The task was to determine at which biaxial strain in the (11-20) plane LiHF2 (R-3m) has a volume per atom of 8.679 Å³ to within 0.030 Å³. I answered it with rSCAN runs in VASP. Calculations can be carried out at 0, +1.5, +3 and +4.5 % and at no other setting.

The first run, at 0 %, gave 8.138 Å³. The value so far is too low. Since stretching a crystal usually gives it more volume, I moved to +1.5 %, which gave 8.302 Å³. From a straight line through the last two runs I expected the target near +4.9 %. The run at +4.5 %, the nearest setting, gave 8.670 Å³. The result lies within the tolerance of the target, so no further runs are needed.